### Finding the biaxial strain in the (11-20) plane that gives Al2In3P5 (R3m) a set mean nearest-neighbour distance

Search over biaxial strain in the (11-20) plane for Al2In3P5 (R3m): the mean nearest-neighbour distance should come to 2.4508 Å within 0.0020 Å. Calculations: PET-OMat-S, UPET. The available settings are -3, -2, -1 and 0 %, and no runs can be made at other values.

At 0 % the calculation gives 2.4650 Å. So far the result is too high. Because stretching a crystal usually moves its atoms apart, the search moves to -2 %. The result there is 2.4370 Å. The last two points put the target near -1.0 % on a straight line. Run at -1 %, the nearest available, gives 2.4506 Å. That is near enough to 2.4508 Å, so the search ends after three runs.

The runs described so far, in the order they were made:

| strain (%) | mean nearest-neighbour distance (Å) |
|---|---|
| 0 | 2.4650 |
| -2 | 2.4370 |
| -1 | 2.4506 |